Locating a prescribed Debye temperature within a set of crystals of space group P2/m

The search covers 9 crystals of space group P2/m. The target is a Debye temperature of 589.0 K with a tolerance of 10.0 K, and each candidate is calculated singly with MACE-MPA-0 in MACE.

The mean atomic mass is already known for every candidate. The table below lists it.

```json
[
  {"candidate": "NaLiNi2O4", "mean atomic mass (u)": 26.41},
  {"candidate": "Al6Co2RhRu3", "mean atomic mass (u)": 57.16},
  {"candidate": "MnNiPdPt", "mean atomic mass (u)": 103.78},
  {"candidate": "Ru5Si2Ge", "mean atomic mass (u)": 79.27},
  {"candidate": "TaNbMo2", "mean atomic mass (u)": 116.44},
  {"candidate": "Si5Sn", "mean atomic mass (u)": 43.19},
  {"candidate": "Y6ScInN8", "mean atomic mass (u)": 50.33},
  {"candidate": "FeNiPdPt", "mean atomic mass (u)": 104.01},
  {"candidate": "IrRu3O8", "mean atomic mass (u)": 51.95}
]
```

Earlier work on crystals of space group P2/m links the mean atomic mass to the Debye temperature inversely. Where the mean atomic mass is higher, the Debye temperature mostly falls. This guides the selection.

For the first candidate, Al6Co2RhRu3, the Debye temperature is 566.9 K.

The value falls short of the target, so the search moves to a lower mean atomic mass. The next candidate, IrRu3O8, has 51.95 u. It yields 472.9 K.

With IrRu3O8, the value moved away from the target instead of toward it. The mean atomic mass does not account for everything. The search is continued. Since the result is too low, a candidate with a lower mean atomic mass is chosen. Si5Sn has a mean atomic mass of 43.19 u and gives 404.9 K.

The rule of thumb fails for Si5Sn, whose result lies further from the target. Other factors besides the mean atomic mass must play a role. The search proceeds. Since the result is too low, a candidate with a lower mean atomic mass is chosen. NaLiNi2O4 has a mean atomic mass of 26.41 u and gives 588.4 K.

This crystal is therefore the one sought, and the search ends.